## Candidates for a target band gap among crystals that contain phosphorus

Target: a band gap of 1.505 eV, within 0.050 eV, among 13 crystals that contain phosphorus. Each candidate is calculated separately with PBE+D3 in GPAW 26.7.0. The crystal structures were relaxed beforehand with PBE.

Each candidate is listed with its mean atomic mass, which is already known.

| candidate | mean atomic mass (u) |
|---|---|
| InP (zinc blende) | 72.9 |
| Ga2BiP (R3m) | 94.8 |
| Al4GaInAs4P2 (Pmm2) | 54.5 |
| Al2GaAs2P (Imm2) | 50.8 |
| Al7Sb4P3 (C2) | 54.9 |
| AlGaIn6P8 (P1) | 64.6 |
| Ga3P2N (P3m1) | 47.5 |
| Ga4In4As3P5 (Cm) | 69.9 |
| Ga2SbP (P3m1) | 73.0 |
| AlGaTlP3 (Imm2) | 65.7 |
| AlInP2 (F-43m) | 50.9 |
| In2PN (R3m) | 68.7 |
| Hg2PBr (R3m) | 128.0 |

Trend for crystals that contain phosphorus from earlier results: higher mean atomic mass, mostly smaller band gap. The search follows this trend. First, Ga4In4As3P5 is calculated, giving 0.309 eV. Below target, so the next choice is Al2GaAs2P, with a lower mean atomic mass of 50.8 u. It yields 1.503 eV. The target of 1.505 eV is met by Al2GaAs2P, at 1.503 eV. Total: two runs.